### ZnSiN2 (R3m): finding the biaxial strain in the (10-10) plane that gives a chosen density

The target is a density of 5.06 g/cm³ for ZnSiN2 (R3m), to within 0.02 g/cm³. Runs with r2SCAN+rVV10 in the unnamed plane-wave code at different values of the biaxial strain in the (10-10) plane are used to locate it. Only the settings -3, -1.5, 0, +1.5 and +3 % were available for the runs.

We begin at 0 %, which yields 4.86 g/cm³. With the value too low, the choice of the next setting follows from the fact that stretching a crystal usually lowers its density. Accordingly, -3 % is tried next, and it yields 5.05 g/cm³. Since this matches the target of 5.06 g/cm³ within the tolerance, no further runs are needed.